## Finding the share of Br replaced by Cl that gives Cd3Br4F2 (I4/mmm) a target lattice parameter a

Problem: find the share of Br replaced by Cl for which the lattice parameter a of Cd3Br4F2 (I4/mmm) is 7.96 Å, within 0.02 Å. Method: calculations with PET-MAD-S 1.6, carried out in UPET. Runs are possible at 0, 25, 50, 75 and 100 % and at no other setting.

A first run is made at 25 %, and it gives 7.90 Å.
Too low so far. To learn which way the value moves, we make a second run at 75 %, which gives 7.72 Å.
The linear estimate from the last two runs is about 8 %. The closest setting we can use is 0 %, and there the result is 8.00 Å.
Since 0 % and 25 % are neighbouring settings whose results enclose the target of 7.96 Å, and neither result falls within the tolerance, no available setting meets the target. We report 0 %, which comes closest with 8.00 Å. A straight line between the two results puts the target at about 10 %.